For FeCoB2 (P2_1/m), the question is what strain along [010] under uniaxial stress gives a uniaxial stress of -2.2 GPa, within 0.4 GPa. Runs at different settings were calculated in VASP with PBE. Calculations can only be carried out at the following settings: -1.5, -0.75, +0.75 and +1.5 %.

At +1.5 %, the first calculation gives 4.1 GPa. The current result is too high. From physics it is known that more stretching needs more tensile stress. Following this, the next run used -0.75 % and gave -2.2 GPa. The target of -2.2 GPa is reached at -0.75 %, where the value is -2.2 GPa. This needed two runs.